I want to find the pressure at which the mean nearest-neighbour distance of HfSnS4 (P-4m2) reaches 2.5163 Å, within 0.0020 Å, using PBE calculations in CP2K. The settings open to me are 0, 1.5, 3 and 6 GPa, and nothing else.

I started at 6 GPa and got 2.4976 Å. The current value is too low, and pressure usually brings the atoms closer together. That points me to 1.5 GPa, which came out at 2.5213 Å. A straight line through the last two runs reaches the target at about 2.4 GPa. The nearest setting available is 3 GPa, which gives 2.5131 Å. I have to stop without a match. The target of 2.5163 Å falls between the results for 1.5 GPa and 3 GPa, and no setting lies between those two. Neither result is close enough. 3 GPa comes nearest, at 2.5131 Å. Interpolating linearly, the target would be reached at about 2.4 GPa.